Finding the biaxial strain in the (10-10) plane that gives AlGa3SbAs3 (P3m1) a chosen strain normal to the plane

At which biaxial strain in the (10-10) plane does the strain normal to the plane of AlGa3SbAs3 (P3m1) reach -1.34 %, within 0.20 %? Calculations with PBEsol in VASP 6.6.1 answer this. The choice is limited to -2.4, -1.2, +1.2 and +2.4 %, since runs are possible only there.

At -1.2 %, the first run gives 0.89 %. So far the result is too high, and a crystal that is stretched in a plane usually gets thinner across it. The search therefore continues with +2.4 %, giving -1.47 %. The search therefore ends, since the result is within the tolerance. Between the runs, exactly -1.34 % corresponds to about +2.20 %.